We have 14 crystals of space group I4/mcm and want the one with a band gap of 3.241 eV, allowing 0.100 eV. The band gap is calculated with PBE in the unnamed code for one candidate at a time. From earlier calculations we already know the formation energy of every candidate. Here they are:

| candidate | formation energy (eV/atom) |
|---|---|
| ZnPbTe2 | -0.294 |
| LaTiO3 | -3.193 |
| Ni2B | -0.291 |
| LaAlO3 | -3.273 |
| PtPb2 | -0.145 |
| KSn2Cl5 | -1.307 |
| SrSnO3 | -2.187 |
| BaZrO3 | -3.284 |
| ScAlO3 | -3.050 |
| YAlO3 | -3.250 |
| BePbS2 | -0.558 |
| SrHfO3 | -3.324 |
| Tl2Pt | -0.056 |
| SrMnF4 | -3.100 |

Among crystals of space group I4/mcm, earlier results show the band gap mostly falling as the formation energy rises: a higher formation energy usually means a smaller band gap. This guides the search.

1. The first candidate is Tl2Pt, and its band gap comes out as 0.000 eV.
2. Too low. Next is SrMnF4, whose formation energy is lower, at -3.100 eV/atom. Its result is 1.864 eV.
3. That is too low, so the next candidate should have a lower formation energy: BaZrO3, with -3.284 eV/atom. It gives 3.228 eV.

We are within the tolerance now, so the search stops here with this crystal after three runs.